# Tuning the band gap of WMoO6 (single layer) by strain along a shortest lattice vector under uniaxial stress

The aim is to find the strain along a shortest lattice vector under uniaxial stress at which the band gap of WMoO6 (single layer) reaches 1.113 eV, within 0.007 eV. This is determined from PBE calculations in VASP. Results can be obtained for 0, +0.5, +1 and +1.5 %, and for no setting in between or beyond.

The first run, at +1 %, gives 1.159 eV.

Too high so far. To find out which way to go, a second run is made at 0 %, with the result 1.259 eV.

A straight line through the last two runs reaches the target at about +1.46 %. The nearest available setting is +1.5 %, which gives 1.109 eV.

This is within the tolerance, and the search ends here.